## A survey of films that contain tellurium in search of a wanted ionisation energy

We want to find, among 13 films that contain tellurium, one whose ionisation energy is 4.964 eV to within 0.040 eV. Each candidate is calculated in turn with WC in SIESTA 5.4.2. These calculations start from structures previously relaxed with PBEsol. Earlier calculations provide the band gap of each candidate, and we list these values here.

<table>
<tr><th>candidate</th><th>crystal structure</th><th>film</th><th>band gap (eV)</th></tr>
<tr><td>CaTe(001)</td><td>rock salt</td><td>15.7 Å</td><td>1.76</td></tr>
<tr><td>CdSnTe2(11-20)</td><td>R-3m</td><td>4.4 Å</td><td>0.83</td></tr>
<tr><td>InTe(101)</td><td>I4/mcm</td><td>5.4 Å</td><td>0.56</td></tr>
<tr><td>GaCuTe2(110)</td><td>I-42d</td><td>6.4 Å</td><td>0.27</td></tr>
<tr><td>Ga4TeSe5(010)</td><td>–</td><td>12 Å, Te at the surface</td><td>1.13</td></tr>
<tr><td>MgCdTe2(11-20)</td><td>P3m1</td><td>9.2 Å</td><td>2.26</td></tr>
<tr><td>MgCd4Te2Se3(11-20)</td><td>R3m</td><td>4.4 Å</td><td>2.37</td></tr>
<tr><td>ZnCd2Te2Se(11-20)</td><td>P3m1</td><td>4.4 Å</td><td>2.30</td></tr>
<tr><td>Al2TeC(11-20)</td><td>R3m</td><td>3.6 Å</td><td>1.41</td></tr>
<tr><td>ZnHg3Te2Se2(010)</td><td>Cm</td><td>10.9 Å</td><td>0.87</td></tr>
<tr><td>ZnCdHgTe3(010)</td><td>Imm2</td><td>4.5 Å</td><td>1.97</td></tr>
<tr><td>SnPb4TeSe4(11-20)</td><td>R3m</td><td>8.7 Å</td><td>0.83</td></tr>
<tr><td>In2TeC(11-20)</td><td>R3m</td><td>3.9 Å</td><td>1.14</td></tr>
</table>

For films that contain tellurium, a larger band gap mostly goes with a higher ionisation energy, as earlier results show. We use this to choose among the candidates.

We begin with GaCuTe2(110), which gives 4.864 eV. That falls short, so a crystal with a larger band gap is next. For InTe(101), with a band gap of 0.56 eV, we find 4.591 eV. Here the rule of thumb fails: InTe(101) lies further from the target, which shows that the band gap is not the only factor. Since the result is too low, we move to In2TeC(11-20), whose band gap of 1.14 eV is larger. Its result is 4.961 eV. That settles the search: this crystal is the one that was looked for.